### Searching crystals of space group I4/mmm for a given minimum direct gap

This search runs through 11 crystals of space group I4/mmm one by one. It stops at a minimum direct gap of 3.346 eV, within 0.100 eV. All calculations use HSE06 in VASP. Each candidate's mean atomic mass is listed below. No calculation is needed for it.

```
candidate,mean atomic mass (u)
Ca4Bi2O,84.90
Ca2GeO4,30.97
Cs2Rb2Br2O,87.51
Ca2HfSe4,82.08
Bi2TeO2,115.51
Rb2Li2Br2O,51.52
Ba2HfSe4,109.86
Sr2SnO4,51.14
Sr2PbO4,63.78
Ba2HfSe2S2,96.46
MgPb2SeS2,96.97
```

Earlier results cover crystals of space group I4/mmm. In these, the minimum direct gap is mostly smaller where the mean atomic mass is higher. The search uses this as a guide.

1. The search starts with MgPb2SeS2. The result is 1.787 eV.
2. The result is too low. Next is Sr2PbO4, with a lower mean atomic mass (63.78 u). It gives 3.291 eV.

This crystal fits the requirement. No further candidates are needed.